## Controlling the density of Al4Sb2AsP (Pm) with the pressure: a worked exercise

Problem: at which pressure does the density of Al4Sb2AsP (Pm) reach 3.72 g/cm³, within 0.02 g/cm³? We answer this with calculations using PBE in ABINIT 10.8.3. The allowed settings are 0, 1.5, 3 and 4.5 GPa, and no others.

Step 1: run at 3 GPa. The value is 3.85 g/cm³. Physics helps here: pressure raises the density. The current value is too high. So we move to 1.5 GPa. Its result is 3.76 g/cm³. The last step went the right way, but not far enough. We continue to 0 GPa. This gives 3.67 g/cm³. The results for 0 GPa and 1.5 GPa lie on either side of 3.72 g/cm³. These two settings are neighbours. Neither is within the tolerance. We therefore keep 1.5 GPa, whose result is 3.76 g/cm³. The target would be reached at about 0.8 GPa on a straight line between them.